We have 15 crystals that contain potassium. We want one with a maximum zone-centre phonon frequency without LO shift of 378.9 cm⁻¹, give or take 50.0 cm⁻¹. Each candidate is calculated separately with PBEsol in Quantum ESPRESSO. From earlier calculations, we already know the mean nearest-neighbour distance of each candidate. Here they are.

| candidate | structure | mean nearest-neighbour distance (Å) |
|---|---|---|
| KCu4S3 | P4/mmm | 2.420 |
| K2TeCl6 | Fm-3m | 2.769 |
| KCaF3 | cubic perovskite | 2.384 |
| KHCl2 | I4/mcm | 1.976 |
| K2SiF6 | Fm-3m | 1.965 |
| K2PtCl6 | Fm-3m | 2.563 |
| KBr | zinc blende | 3.154 |
| K3Sb | Fm-3m | 3.614 |
| KNaTe | Pnma | 3.239 |
| KNO3 | R3m | 1.563 |
| KAsS2 | R-3m | 2.721 |
| K2HBrO | P2_1/m | 2.033 |
| KSr2AsBr2 | P-6m2 | 3.166 |
| KAgO2 | Cmcm | 2.159 |
| K2MgCl4 | I4/mmm | 2.632 |

Earlier results for crystals that contain potassium show a trend. Those with a larger mean nearest-neighbour distance mostly have a lower maximum zone-centre phonon frequency without LO shift. We use this to guide the choice.

We start with K2SiF6. The result is 723.1 cm⁻¹. That is too high. So we want a crystal whose mean nearest-neighbour distance is larger. We take KAgO2, with a mean nearest-neighbour distance of 2.159 Å. It gives 589.8 cm⁻¹. Use the last two results for a linear estimate. It gives a mean nearest-neighbour distance near 2.466 Å. The best match left is KCu4S3, at 2.420 Å, which gives 299.1 cm⁻¹. Fit a line through the two latest results. It suggests a mean nearest-neighbour distance of roughly 2.348 Å. Among the rest, KCaF3 is closest with 2.384 Å. That gives 425.3 cm⁻¹. This is close enough to 378.9 cm⁻¹. So this crystal is the one we wanted.